Our target is a density of states near the Fermi level of 0.313 states/eV per atom, with a tolerance of 0.020 states/eV per atom, somewhere among 12 crystals that contain fluorine. We calculate the candidates one by one with PBEsol in ABINIT.

Earlier calculations give the mean nearest-neighbour distance of each candidate, listed in the table below.

```
candidate  structure  mean nearest-neighbour distance (Å)
Na2PbClF6      Fm-3m                                2.389
Cs2PbClF6      Fm-3m                                2.422
NbSF2         P4/mmm                                2.105
Cs2TeBrF6      Fm-3m                                2.440
KWN2F         P4/mmm                                2.155
RbWN2F        P4/mmm                                2.175
InH2F         P4/mmm                                1.950
K2PdF4        I4/mmm                                2.227
CsWN2F        P4/mmm                                2.209
Rb2TeBrF6      Fm-3m                                2.426
Rb2PbClF6      Fm-3m                                2.408
K2TeBrF6       Fm-3m                                2.419
```

For crystals that contain fluorine, earlier results suggest that the density of states near the Fermi level is mostly higher when the mean nearest-neighbour distance is larger. The choice of candidates follows this trend. First up is CsWN2F, with a result of 0.366 states/eV per atom. Since the value is too high, we pick RbWN2F, whose mean nearest-neighbour distance is smaller at 2.175 Å. The calculation gives 0.317 states/eV per atom. Since this matches 0.313 states/eV per atom within the tolerance, the search ends with this crystal.